Searching crystals of space group Cm for a crystal with the wanted mean nearest-neighbour distance

The question is which of 11 crystals of space group Cm has a mean nearest-neighbour distance of 1.94 Å, within 0.04 Å. I calculate the mean nearest-neighbour distance with PBEsol in Quantum ESPRESSO, one candidate at a time.

The mean atomic mass is known for all candidates, as listed below.

| candidate | mean atomic mass (u) |
|---|---|
| NiPtRu2 | 113.98 |
| InB5N6 | 21.08 |
| Sc2AlGaS6 | 37.90 |
| YSc2AlN4 | 32.73 |
| CaVAsO6 | 29.10 |
| In2PN | 68.66 |
| Ba4Y2ScInSe10 | 93.15 |
| AlB3AsN3 | 22.04 |
| TaNb3Sb2As2 | 106.63 |
| MgZnS2 | 38.45 |
| Cd4HgSe5 | 104.51 |

For crystals of space group Cm, earlier results show the mean atomic mass and the mean nearest-neighbour distance mostly rising together. I use this to pick the next candidate. Ba4Y2ScInSe10 goes first, at 2.81 Å. Too high, so I move to a lower mean atomic mass. InB5N6 has 21.08 u and comes out at 1.54 Å. A straight line through the last two results puts the target at a mean atomic mass of about 43.78 u. Of the crystals left, MgZnS2 comes nearest (38.45 u), and it gives 2.35 Å. The linear estimate from the last two results points to a mean atomic mass of about 29.66 u. CaVAsO6 is nearest among those left, with 29.10 u, and comes out at 1.77 Å. From the last two results, a straight line gives about 31.84 u for the mean atomic mass. I take YSc2AlN4 (32.73 u), the nearest candidate left, and get 2.16 Å. After five runs, the search ends without a match. The results so far and the rule behind the search point to a crystal with a mean atomic mass between 29.10 u and 32.73 u, but none of the untried candidates lies in that range. The closest value comes from CaVAsO6, at 1.77 Å.